This section looks among 16 crystals of four elements for one whose band gap lies within 0.20 eV of 1.52 eV. Each candidate was calculated in turn with r2SCAN in GPAW 26.7.0. Before these calculations, I relaxed the crystal structures with PBEsol. The following table gives the known mean atomic mass for every candidate.

```
candidate   structure  mean atomic mass (u)
BaAlSiH          P3m1                    48
KLiH2S2         P-4m2                    19
MgCd3SeS3        P3m1                    67
K2TaNbO6         Pmm2                    45
Ba2SeSO6           Pm                    48
Ga2InAs2P        P3m1                    73
Ga3InSb3As       P3m1                    96
LaYAl2O6         Imm2                    38
Ga2In4As5P         C2                    84
Li2Co3BiO8       R-3m                    38
K2TaAsO6        Fm-3m                    43
AlGa5As2P4         Cm                    54
BaZrGa2O6         R32                    46
ScAlSi2O7          C2                    22
Al4Ga2As5P       P3m1                    54
GaInAsP           R3m                    73
```

Earlier results show a tendency among crystals of four elements: a higher mean atomic mass mostly goes with a smaller band gap. This served as a guide for the choice.

I began with LaYAl2O6, which gave 4.73 eV.

With the result too high, a higher mean atomic mass was called for, and Ga2InAs2P (73 u) came next, giving 0.51 eV.

I estimated the required mean atomic mass at about 65 u with a straight line through the last two points. MgCd3SeS3, at 67 u, was the closest match left and gave 1.57 eV.

This crystal is the one that was sought, and the search ended after three runs.